A target longitudinal speed of sound among crystals that contain oxygen

Out of 11 crystals that contain oxygen, we want the one with a longitudinal speed of sound of 6.18 km/s, within 0.07 km/s. Candidates are calculated in turn with vdW-DF-C09, using SIESTA.

Earlier calculations provide the mean nearest-neighbour distance for every candidate, listed in the following table.

| candidate | structure | mean nearest-neighbour distance (Å) |
|---|---|---|
| ZnCu3O4 | Pm-3m | 2.1029 |
| Sr2PbO4 | I4/mmm | 2.2045 |
| TiO2 | Pa-3 | 1.9820 |
| LuGaO3 | cubic perovskite | 2.0521 |
| WS2O | P4/mmm | 2.1164 |
| CuO | rock salt | 2.0933 |
| Sr2SiO4 | I4/mmm | 2.0296 |
| BaPbO3 | cubic perovskite | 2.3428 |
| WO3 | P4/nmm | 1.8389 |
| ScAlIn2O6 | R3 | 1.9989 |
| BaTaO3 | cubic perovskite | 2.2103 |

For crystals that contain oxygen, earlier results point to a pattern: when the mean nearest-neighbour distance is larger, the longitudinal speed of sound is mostly lower. We choose candidates with that in mind. The first calculation, for TiO2, gives a longitudinal speed of sound of 9.47 km/s. Too high, which points to a larger mean nearest-neighbour distance. BaPbO3, at 2.3428 Å, gives 4.94 km/s. The linear estimate from the last two results is a mean nearest-neighbour distance of about 2.2440 Å. Of those left, BaTaO3 is nearest at 2.2103 Å: 6.06 km/s. Fit a straight line to the last two results and the target falls at a mean nearest-neighbour distance of roughly 2.1961 Å. We take Sr2PbO4, with 2.2045 Å, and get 5.20 km/s. Sr2PbO4 went the wrong way despite its mean nearest-neighbour distance. So mean nearest-neighbour distance alone does not decide it, and the search goes on. Since that is too low, we choose CuO, with a smaller mean nearest-neighbour distance of 2.0933 Å, and obtain 6.17 km/s. The search stops with this crystal, since it is the one we were looking for.